Goal: a net spin moment per atom of 1.19 μB, within 0.06 μB, among 14 crystals that contain manganese. Method: rSCAN in VASP, applied to one candidate after another. Structure relaxation was done separately, with PBEsol. The density of states near the Fermi level of every candidate is known from earlier calculations. Here they are.

| candidate | structure | DOS within 0.2 eV of the Fermi level (states/eV per atom) |
|---|---|---|
| Mn6GaSnC2 | P4/mmm | 0.721 |
| LaMn2Ge2 | I4/mmm | 0.769 |
| SrMn2PbO6 | Fm-3m | 0.181 |
| MnFe2Ni3 | P4/mmm | 0.545 |
| Mn3Cu5Ag2 | P4/mmm | 0.411 |
| MnFe2Ni2 | I4mm | 0.574 |
| MnAl2ReSn2 | P-4m2 | 0.278 |
| Mn4AlGa3 | Pmmm | 0.427 |
| Mn2FePt | F-43m | 0.760 |
| Mn6AlSnC2 | P4/mmm | 0.725 |
| LiMn2InO4 | Pmm2 | 0.064 |
| Mn5Cu3 | I4/mmm | 0.587 |
| Mn3GaCo3Ge | P4mm | 0.795 |
| MnFeNiPt | P4mm | 0.762 |

The trend holds within crystals that contain manganese. Earlier results link a higher density of states near the Fermi level to a larger net spin moment per atom in most cases. So the density of states near the Fermi level guides the choice.

Starting with Mn4AlGa3, we obtain 1.33 μB. The result is too high. MnAl2ReSn2 has a lower density of states near the Fermi level, namely 0.278 states/eV per atom. It comes out at 0.48 μB. Drawing a straight line through the last two results gives about 0.402 states/eV per atom for the density of states near the Fermi level. Of those left, Mn3Cu5Ag2 (0.411 states/eV per atom) is nearest: 1.17 μB. This is the crystal we wanted. No further candidates are needed.